Finding the pressure at which Mg3CdO4 (Cm) attains a target minimum direct gap

I searched for the pressure at which the calculated minimum direct gap of Mg3CdO4 (Cm) equals 1.416 eV within 0.004 eV. All runs used LDA in CP2K. I took the structures from an earlier relaxation with PBEsol. I could run the calculations only at the following settings: 0, 2, 4 and 6 GPa.

At 0 GPa, the first calculation yielded 1.389 eV.
At the extreme setting used first, the result came out too low. This left settings on one side only, and the following run, at 2 GPa, gave 1.419 eV.
Since this value lies within the tolerance, no further runs were needed, and the search took two runs in total.